Calculations with G0W0@PBE, performed in VASP, are used to find the biaxial strain in the (0001) plane that brings the band gap of LiNbO2 (P6_3/mmc) to 2.38 eV within 0.01 eV. The crystal structures were relaxed beforehand with PBEsol. Runs can be carried out at -1.5, -0.75, 0, +0.75 and +1.5 % and at no other settings.

The first calculation, at -1.5 %, gives 2.50 eV. With the first run placed at the extreme setting and its value too high, all remaining candidates lay on one side. Of these, -0.75 % was calculated next and yielded 2.46 eV. The straight line through the two latest values crosses the target at roughly +0.75 %. Accordingly, +0.75 % is chosen as the nearest available setting, and 2.38 eV is obtained. Since the deviation from 2.38 eV is within the tolerance, this setting was accepted and the search was terminated after three runs.